Using PET-MAD-S 1.6 in UPET 0.3.1, I calculate the elastic constant C33 of one candidate at a time until one of 10 crystals that contain carbon reaches 261.3 GPa, within 10.0 GPa. The following table lists the volume per atom for every candidate, as known from earlier calculations.

| candidate | structure | volume per atom (Å³) |
|---|---|---|
| Ti5C2N3 | R-3m | 9.8 |
| TiSiC2 | P-4m2 | 11.7 |
| Ti2Al3C4 | P6_3/mmc | 10.8 |
| Ta2VCN2 | P3m1 | 10.3 |
| Zr2Hf2AsC3 | R-3m | 14.4 |
| HfTi2CN2 | I4mm | 10.6 |
| Ti4VC2N3 | R3m | 9.6 |
| Ti2Si3C5 | R3m | 11.4 |
| ZrSi5Ge3C3 | P3m1 | 14.7 |
| HfTi2CN2 | I4/mmm | 10.6 |

Earlier results for crystals that contain carbon show that those with a larger volume per atom mostly have a lower elastic constant C33. I use this to guide my choice.

I start with HfTi2CN2 (I4/mmm), whose elastic constant C33 comes out as 585.2 GPa. That is too high, so I turn to a crystal with a larger volume per atom: Zr2Hf2AsC3, whose volume per atom is 14.4 Å³. It gives 334.8 GPa. Since the value is too high, I choose a crystal with a larger volume per atom, namely ZrSi5Ge3C3 at 14.7 Å³. Its result is 259.6 GPa. After three runs, ZrSi5Ge3C3 gives 259.6 GPa and so meets the target.